### Locating a desired maximum atomic spin moment among crystals that contain niobium

Among 16 crystals that contain niobium, we searched for one with a maximum atomic spin moment of 1.47 μB, within 0.09 μB, calculating the maximum atomic spin moment with LDA in FLEUR for one candidate at a time. The crystal structures had been relaxed with PBEsol before these calculations. For each candidate, the density of states near the Fermi level had been obtained in earlier calculations. These values are shown below.

| candidate | structure | DOS within 0.2 eV of the Fermi level (states/eV per atom) |
|---|---|---|
| NbCo4Ir2W | Amm2 | 0.81 |
| NbCoNiIr | Pmmm | 0.90 |
| NbCrWN3 | Imm2 | 0.48 |
| Nb2MnFe | P4/mmm | 0.84 |
| Nb2CrCN2 | Imm2 | 0.47 |
| TaNbCrN3 | Imm2 | 0.63 |
| TiNbO4 | P-4m2 | 0.79 |
| Hf2Nb2VN5 | I4/mmm | 0.50 |
| TiNbO4 | R-3m | 0.72 |
| NbFeSn2O6 | P4/mmm | 0.34 |
| NbVSe4 | Cmmm | 0.76 |
| NbVO4 | P-4m2 | 0.44 |
| NbVO4 | Cmmm | 0.61 |
| TaNbCo4 | F-43m | 1.54 |
| Nb2FeRu | P4/mmm | 0.91 |
| TiNbCu3 | I4mm | 0.68 |

The selection relied on a trend observed earlier for crystals that contain niobium: where the density of states near the Fermi level was higher, the maximum atomic spin moment was mostly smaller.

The search started with NbCo4Ir2W and obtained 0.00 μB.

The result fell short of the target, so a candidate with a lower density of states near the Fermi level was calculated next. For NbVO4 (P-4m2), with 0.44 states/eV per atom, the result was 1.50 μB.

The result met the target of 1.47 μB within the tolerance, and this crystal was taken as the one sought.